Tuning BaSnF4 (P4/nmm) to a wanted minimum direct gap by varying the strain along [110] under uniaxial stress

At what strain along [110] under uniaxial stress does BaSnF4 (P4/nmm) reach a minimum direct gap of 4.444 eV, to within 0.010 eV? Calculations with HSE06@PBE in GPAW can settle this. The crystal structures were relaxed beforehand with PBE+D3(BJ), not with the method used for these values. For this one, runs can be done at 0, +1, +2 and +3 % and nowhere in between.

A first calculation at +1 % comes out at 4.372 eV.

Too low, but a single run doesn't show the trend. A second run at +3 % gives 4.231 eV.

The linear estimate through the last two runs is about 0.0 %. Running the nearest setting, 0 %, gives 4.443 eV.

That is within the tolerance, so the search stops here.